Which of the 12 crystals that contain oxygen has a minimum direct gap of 3.508 eV, within 0.100 eV? We calculate the minimum direct gap of one candidate after another with r2SCAN+D4 in VASP 6.6.1. The crystal structures had been relaxed beforehand with a different method, r2SCAN.

The table below gives the mean atomic mass of each candidate, which is already known.

```
candidate           mean atomic mass (u)
KBrO3 (R3m)                           33
AlGaCu2O4 (Imm2)                      36
ZnCd5O6 (P-3m1)                       60
LaCO (C2/m)                           56
Mg3Zn4CdO8 (Pm)                       36
Cs2O (R-3m)                           94
NaHO (P2_1/m)                         13
Ba2Bi2O5 (P2_1/c)                     86
Lu2Si2O7 (C2/m)                       47
Mg5ZnO6 (P-6m2)                       24
Ga2O3 (C2/m)                          37
BaCu2O2 (I4_1/amd)                    59
```

Earlier results for crystals that contain oxygen show that those with a higher mean atomic mass mostly have a smaller minimum direct gap, and we use this to guide the choice of the next candidate. We start with Cs2O and obtain a minimum direct gap of 1.831 eV. As this falls short, the next choice is ZnCd5O6, whose mean atomic mass of 60 u is lower, and its result is 0.192 eV. This goes against the rule of thumb, since ZnCd5O6 lands further from the target. Other things than the mean atomic mass matter too, and the search carries on. Since the result is below the target, we turn to a crystal with a lower mean atomic mass, namely NaHO (13 u). It gives 3.694 eV. Drawing a straight line through the last two results, we expect the target near a mean atomic mass of 15 u. The closest remaining candidate is Mg5ZnO6 (24 u), which yields 3.471 eV. The search is thus finished after four runs, since this crystal is the one we set out to find.